Finding a crystal with a required shear modulus among crystals of space group P4mm

Our question is which of 13 crystals of space group P4mm has a shear modulus equal to 69.0 GPa, within a tolerance of 3.0 GPa. We answer it by calculating one candidate at a time, with PET-OMat-S in UPET 0.3.1. The following table gives the volume per atom for every candidate. These values were obtained in earlier calculations.

| candidate | volume per atom (Å³) |
|---|---|
| Fe5CoPd3Rh | 13.3 |
| Al3Co3CuPt | 12.2 |
| Ba2ZrTiO6 | 14.2 |
| K2Mg2BiSb | 33.7 |
| CrInCoCu | 14.6 |
| TiVMnFe | 12.4 |
| TiAgRuW | 16.3 |
| Fe3CoNiPt | 12.3 |
| Cs2Li2Br3Cl | 33.6 |
| NiPd3PtSi5 | 13.8 |
| Ba2Pd4Bi3P | 26.3 |
| Ti3TaNb4Ru8 | 15.5 |
| TiZnNiCu | 13.3 |

To choose among the candidates, we can draw on earlier results for crystals of space group P4mm. In these, crystals with a larger volume per atom mostly have a lower shear modulus.

The first candidate is TiZnNiCu, with a calculated shear modulus of 37.8 GPa. The result falls short of the target. Following the rule of thumb, we move to a smaller volume per atom and calculate Fe3CoNiPt, whose volume per atom is 12.3 Å³. The result is 67.7 GPa. This is the crystal we were looking for, and the search ends here after two runs.